Searching among crystals of space group C2 for a target band gap

Which of 14 crystals of space group C2 has a band gap of 1.92 eV, within 0.08 eV? To answer this, the band gap was calculated one candidate at a time using r2SCAN in VASP. From earlier calculations, the mean nearest-neighbour distance is available for every candidate, as shown in the following table.

```
candidate     mean nearest-neighbour distance (Å)
Ti4Si7Ge                                   2.5316
SiC3                                       1.6709
SiSn3O8                                    1.8918
Nb4AsP3                                    2.5449
GaWP                                       2.4855
Zn4SiSn3As8                                2.4387
ZnIn4CdSe8                                 2.5632
Cu2GePbSe2S2                               2.3752
AlGaIn2BSb5                                2.5362
ScIn3Bi2N6                                 2.3112
Al3GaRu2                                   2.5643
Ta3NbN4                                    2.2157
Si5SnC6                                    1.9037
MgAlInTe2S2                                2.4293
```

Since earlier results for crystals of space group C2 show that a larger mean nearest-neighbour distance generally comes with a smaller band gap, this was used as a guide in the search.

The first calculation was done for SiC3, and the result is 2.33 eV. The result is too high, which points to a larger mean nearest-neighbour distance. The next candidate is therefore SiSn3O8, with a mean nearest-neighbour distance of 1.8918 Å, and it gives 2.00 eV. Since this result lies within the tolerance, this crystal is the one being looked for, and the search was complete after two runs.